Which of 14 crystals of space group R-3m has a formation energy of -2.6779 eV/atom, within 0.0900 eV/atom? The formation energy is calculated with PBEsol in Quantum ESPRESSO, one candidate at a time.

The table below gives the mean atomic mass of each candidate, known in advance.

| candidate | mean atomic mass (u) |
|---|---|
| Mg2Al3InO8 | 26.60 |
| Hf2Ti3N5 | 57.06 |
| Hf2Cr3CN4 | 58.10 |
| NiMo | 77.32 |
| ZrTa3C4 | 85.26 |
| NiGe | 65.66 |
| Sn2SeS | 87.11 |
| CoPt | 127.01 |
| Ta4Nb3C7 | 77.61 |
| Bi3Sb2Te5 | 150.85 |
| Mg3ZnTe4 | 81.09 |
| Nb2CN | 52.96 |
| TiSnO2 | 49.64 |
| Ni3Pd | 70.62 |

Among crystals of space group R-3m, a higher mean atomic mass mostly goes with a higher formation energy, according to earlier results. The search uses this as a guide.

For a start, Ta4Nb3C7 is taken. Its formation energy is -0.6667 eV/atom.

Since the value is too high, Mg2Al3InO8 is chosen next for its lower mean atomic mass, 26.60 u. It gives -2.7370 eV/atom.

That matches the target of -2.6779 eV/atom, so this is the crystal sought. The search stops here.